Screening of crystals that contain ruthenium for a target value of mean nearest-neighbour distance

This search concerns 13 crystals that contain ruthenium, of which one with a mean nearest-neighbour distance within 0.03 Å of 2.78 Å is to be found. Each candidate is evaluated separately in VASP with LDA.

The table below lists the candidates together with their mean atomic mass, which is available beforehand.

| candidate | structure | mean atomic mass (u) |
|---|---|---|
| RuMoSi3Ge | P4mm | 58.98 |
| Ta4Al11Ru | C222 | 70.10 |
| Sr2TiRuO6 | P4/mmm | 42.02 |
| GdRu2 | cubic Laves | 119.80 |
| Ru5Si3 | Pbam | 73.70 |
| PtRh2Ru3 | P3m1 | 117.35 |
| RhRu | R-3m | 101.99 |
| Ir3RuO8 | C2/m | 67.14 |
| Ru2B3 | P6_3/mmc | 46.91 |
| RuSe2 | Pa-3 | 86.34 |
| TiNbRu2 | Heusler | 85.73 |
| AlRu | R-3m | 64.03 |
| Ga2PtRu | P4/mmm | 108.90 |

Among crystals that contain ruthenium, a higher mean atomic mass has mostly been found together with a larger mean nearest-neighbour distance in earlier results, and the search is guided accordingly.

The search begins with Ir3RuO8, giving 1.94 Å. Being below the target, the result points to a higher mean atomic mass. For PtRh2Ru3 (mean atomic mass 117.35 u), the calculation gave 2.61 Å. As the last result is too low, GdRu2, with a higher mean atomic mass (119.80 u), was calculated next and gave 2.77 Å. The value falls within the tolerance, so the search was stopped at this crystal.